Among 13 crystals that contain barium, I searched for one with a formation energy within 0.08 eV/atom of -0.90 eV/atom, calculating the candidates one at a time with PBEsol in GPAW. The table below gives the known mean atomic mass of every candidate.

| candidate | mean atomic mass (u) |
|---|---|
| Ba2ZnSb2 (Ibam) | 117 |
| Ba2TiSnO6 (P4mm) | 54 |
| BaSc2TiO6 (Imm2) | 37 |
| BaSrO4 (I422) | 48 |
| BaSrZrTiO6 (Pmmm) | 46 |
| BaGeO3 (P2_12_12_1) | 52 |
| Ba2SrSO6 (Fm-3m) | 49 |
| BaSc2ZrO6 (I-42m) | 41 |
| BaSrSb4O12 (P2/m) | 50 |
| Ba2Ca2ZnPd3O8 (P4/mmm) | 54 |
| BaTiSe3 (P3m1) | 84 |
| BaBiO3 (C2/m) | 79 |
| Ba3Ti2PbO9 (Cmmm) | 57 |

For crystals that contain barium, earlier results indicate that a higher mean atomic mass mostly goes with a higher formation energy, and I chose the candidates with this in mind.

The first candidate is BaSc2ZrO6, and its formation energy comes out as -3.27 eV/atom. Too low, so I looked for a higher mean atomic mass and took Ba2ZnSb2 (117 u). The result is -0.88 eV/atom. After two runs, Ba2ZnSb2 meets the target with -0.88 eV/atom.